For Y2GaInSe6 (P-6m2), the pressure giving a volume per atom of 25.495 Å³, to within 0.100 Å³, was sought through a series of calculations with PBEsol in VASP. Calculations could be carried out only at 0, 2, 4 and 6 GPa.

The search began at 0 GPa, where the calculation gave 26.933 Å³. It was known that pressure lowers the volume per atom. As the value was too high, 2 GPa was chosen next, and it gave 26.130 Å³. A straight line through the last two runs reached the target at about 3.6 GPa. The nearest available setting, 4 GPa, gave 25.441 Å³. This met the tolerance, and the search stopped after three runs.

The table below gives every run described above, in the order of execution.

```
pressure (GPa)  volume per atom (Å³)
0                             26.933
2                             26.130
4                             25.441
```